The aim is to find which of 9 films that contain magnesium has a band gap of 3.042 eV, to within 0.080 eV. The band gap is calculated for one candidate at a time with PBEsol in VASP. The mean nearest-neighbour distance of each candidate is known from earlier calculations and is listed below.

```
candidate	crystal structure	film	mean nearest-neighbour distance (Å)
MgAl7(11-20)	R-3m	4.3 Å	2.8159
BaMg2(10-10)	–	11 Å, Mg at the surface	3.2972
Mg2ZnPd(110)	P4/mmm	9.1 Å	2.7117
MgCdTe2(110)	I-42d	9.1 Å	2.7534
Mg2Ag(001)	I4/mmm	15.1 Å	2.8186
MgHgTe2(11-20)	R3m	9.2 Å	2.7564
MgGeAs2(010)	Pna2_1	12.6 Å	2.4481
MgTaNbO6(100)	P-42_1m	4.7 Å	1.8752
MgSe(001)	rock salt	16.3 Å	2.6822
```

Previous results show a tendency, within films that contain magnesium, for a larger mean nearest-neighbour distance to go with a smaller band gap. This informs the order in which candidates are examined. First to be calculated is BaMg2(10-10), with a band gap of 0.000 eV. This is too low, so a crystal with a smaller mean nearest-neighbour distance comes next: MgGeAs2(010), whose mean nearest-neighbour distance is 2.4481 Å. It gives 1.037 eV. The value falls short of the target, so the next candidate should have a smaller mean nearest-neighbour distance. MgTaNbO6(100), at 1.8752 Å, gives 3.061 eV. That matches the target of 3.042 eV to within tolerance, so this crystal is the one sought, found after three runs.